# Selection from crystals of space group P1 by band gap

To identify which of 11 crystals of space group P1 has a band gap of 3.5 eV, within 0.1 eV, candidates are calculated singly with PBEsol in GPAW. Earlier calculations give the following values of volume per atom for the candidates.

\begin{tabular}{lr}
\hline
candidate & volume per atom (Å³) \\
\hline
SiGe2CN4O2 & 11.099 \\
Ga2In6Te6SeS & 26.443 \\
Zn2CdHg2PbS6 & 20.903 \\
Ge2SnS5O & 22.698 \\
Zn4Si2GeSnN8 & 11.284 \\
Li2AlGaTe2Se2 & 26.111 \\
Ta3VO10 & 11.561 \\
ZnHgSnSe3S & 26.032 \\
AuPtGe7Sn & 18.843 \\
GeSnTeS3 & 28.165 \\
Cd2Ge2Bi2AsP & 28.195 \\
\hline
\end{tabular}

As a guide, earlier data on crystals of space group P1 show that the band gap is mostly smaller for those whose volume per atom is larger. First, Li2AlGaTe2Se2 is calculated. Its band gap is 2.0 eV. The value lies below the target, so AuPtGe7Sn, whose volume per atom is smaller at 18.843 Å³, is calculated next. It gives 0.0 eV. The result for AuPtGe7Sn moved away from the target, contrary to the working rule, so the volume per atom does not determine the outcome alone. The search continues. Since the value falls short of the target, a crystal with a smaller volume per atom is chosen next. This is SiGe2CN4O2, at 11.099 Å³, which gives 3.5 eV. This matches the target within the tolerance, so this crystal is the one sought.